Using the unnamed code at the HSE03 level, we looked for a crystal among 11 crystals that contain gallium whose band gap is 1.5 eV, within 0.2 eV, one calculation at a time. Before the calculations, the structures were relaxed using PBE.

The mean atomic mass is already known for each candidate:

```
candidate         mean atomic mass (u)
Sc2AlGaO6 (R3)                    28.3
InGaZnO4 (R3m)                    44.8
KGaF4 (I-4m2)                     30.8
ScGaInAs3 (I4mm)                  75.7
GaInO3 (Cm)                       46.5
ZnGaTlO4 (R3m)                    57.6
Ga3In3B2N8 (Cm)                   43.0
YAl6GaO12 (P1)                    25.6
GaIn4P5 (R3m)                     68.4
Al2GaIn2P5 (Pm)                   50.8
YAl3Ga2N6 (P3m1)                  32.8
```

Among earlier results for crystals that contain gallium, those with a higher mean atomic mass mostly have a smaller band gap, which guides the choice here. We began with GaIn4P5, which gives 1.0 eV. Below the target, hence a lower mean atomic mass: ZnGaTlO4, with 57.6 u, gives 1.5 eV. This crystal matches the target of 1.5 eV, and the search stops.